### Screening crystals that contain arsenic for a specified bulk modulus

Among 12 crystals that contain arsenic, one with a bulk modulus of 256 GPa, within 1 GPa, was to be found. Candidates were calculated one at a time with PBEsol in VASP.

The table below gives the mean nearest-neighbour distance for each candidate, as obtained in earlier calculations.

```
candidate            mean nearest-neighbour distance (Å)
Al2In2Sb3As (Pm)                                  2.6358
GaTlAsP (Pmm2)                                    2.4659
In4SbAs3 (P-43m)                                  2.6721
AsNO (I2_12_12_1)                                 1.7607
Al3GaSb3As (R3m)                                  2.5597
Al3GaSb2As2 (P-4m2)                               2.5413
Al4Bi3As (P-4m2)                                  2.6555
AlIn4As5 (R3m)                                    2.5786
Al3SbAsP (Imm2)                                   2.4677
Mg4AsBr3Cl2 (P-62m)                               2.5625
Ga4SbAs2P (I-42m)                                 2.4209
B3AsN2 (I-4m2)                                    1.6987
```

The candidates were chosen with the help of earlier results for crystals that contain arsenic, in which a larger mean nearest-neighbour distance mostly goes together with a lower bulk modulus.

1. For AlIn4As5, the first candidate, the bulk modulus came out as 58 GPa.
2. Too low, so the search moved to a smaller mean nearest-neighbour distance, choosing B3AsN2 at 1.6987 Å. It gave 256 GPa.

With this value the target of 256 GPa is reached within the tolerance, and this crystal was taken as the answer after two runs.